You want to know which of 13 films with (010) faces comes to an electron affinity of 3.5 eV, give or take 0.1 eV. I work through them one at a time with PBE in VASP. The band gap of each candidate is known from earlier calculations and appears in the table below.

| candidate | crystal structure | film | band gap (eV) |
|---|---|---|---|
| Al3GaAs3P(010) | Cm | 4.0 Å | 1.92 |
| Al3BP4(010) | Cm | 9.3 Å | 1.48 |
| B2AsN(010) | Cm | 5.6 Å | 1.17 |
| SiGeN2O(010) | Cm | 4.5 Å | 0.59 |
| TaNbSe3(010) | P2_1/m | 5.2 Å | 0.39 |
| Ag2O3(010) | Fdd2 | 9.7 Å | 0.19 |
| SnS(010) | Pnma | 8.1 Å | 1.07 |
| Cd4Te3Se(010) | Cm | 4.6 Å | 2.15 |
| Al3InSb2P2(010) | Cm | 10.6 Å | 0.85 |
| Ba3Zn2As4(010) | C2/m | 4.5 Å | 0.41 |
| GaIn3N4(010) | Cm | 8.7 Å | 0.49 |
| Al2GaAs3(010) | Imm2 | 6.1 Å | 0.34 |
| Ge5Te4S(010) | Cm | 6.2 Å | 0.70 |

I let earlier results for films with (010) faces guide the choice. In those, the electron affinity is mostly smaller where the band gap is larger. I start with Al3BP4(010), which gives 4.0 eV. Since the result lies above the target, I pick Al3GaAs3P(010), whose band gap is larger at 1.92 eV. It gives 3.7 eV. Too high, so I move to a larger band gap. Cd4Te3Se(010) has 2.15 eV and comes out at 3.5 eV. It falls within the tolerance, so this crystal is the one, found after three runs.